The task is to find the pressure at which Na2LiSc3S6 (P2/m) has a lattice parameter a of 6.076 Å. A deviation of 0.020 Å is allowed. Each run is a calculation with RPBE, done in SIESTA. A calculation is possible at 0, 5, 10 and 20 GPa, but at no other setting.

First, a run at 10 GPa. This gives 6.238 Å.

The value so far is too high. We know that pressure usually shortens the lattice parameters. So the next setting is 20 GPa, on the side this points to. It gives 6.085 Å.

The result lies within the tolerance. We are done after two runs.